We search for the strain along [11-20] under uniaxial stress that brings the lattice thermal conductivity at 300 K of AlBP2 (R3m) to 60 W/(m K), allowing 1 W/(m K), using PBEsol in VASP 6.6.1. Calculations can be done at -1, 0, +1 and +2 % only, which sets the resolution of the answer.

A first run at −1 % yields 63 W/(m K). Run one was made at the edge of the available settings. Its value was too high, which leaves settings on one side only. Setting +1 % comes next and gives 57 W/(m K). From the last two runs, a linear estimate gives 0.0 %. At 0 %, the closest available setting, the result is 60 W/(m K). That meets the target of 60 W/(m K) within the tolerance. The search ends after three runs.